## Screening crystals that contain zinc for a target volume per atom

This search goes through 10 crystals that contain zinc, one at a time, until one shows a volume per atom of 16.6 Å³ within 1.0 Å³. Method: PBE in VASP.

Candidates with their known mean atomic mass:

\begin{tabular}{lrr}
\hline
candidate & structure & mean atomic mass (u) \\
\hline
ZnInCl4 & P4/mmm & 53.67 \\
ZrZnN & P4/mmm & 56.87 \\
ZnAs2C & P3m1 & 56.81 \\
Mg2ZnO3 & P-4m2 & 27.00 \\
Zn2Pb3 & P4/mmm & 150.47 \\
Zn5Se2S3 & P1 & 58.10 \\
MgZn2TeSe2 & I-4m2 & 73.43 \\
CsZn & CsCl type & 99.14 \\
MgZn4O & R3m & 50.30 \\
ZnPd4F3 & Cmmm & 68.51 \\
\hline
\end{tabular}

Guide for the choice: in earlier results for crystals that contain zinc, mean atomic mass and volume per atom mostly rise together, a higher mean atomic mass with a larger volume per atom.

1. The search begins with Mg2ZnO3, whose volume per atom is 11.3 Å³.
2. Since the value is too low, MgZn4O is tried next for its higher mean atomic mass of 50.30 u. It gives 14.4 Å³.
3. Linear estimate from the last two results: a mean atomic mass of about 66.84 u. Next is ZnPd4F3 (68.51 u), the closest left, with 15.0 Å³.
4. That is below the target, so the next candidate should have a higher mean atomic mass: CsZn, whose mean atomic mass is 99.14 u. It gives 47.9 Å³.
5. A linear estimate from the last two results points to a mean atomic mass near 70.00 u. The closest remaining candidate is MgZn2TeSe2, at 73.43 u, which gives 26.6 Å³.

ZnPd4F3 gave the closest result, 15.0 Å³. By the rule guiding the search and the results so far, the wanted crystal needs its mean atomic mass between 68.51 u and 73.43 u. No untried candidate is in that window, so the search stops after five runs.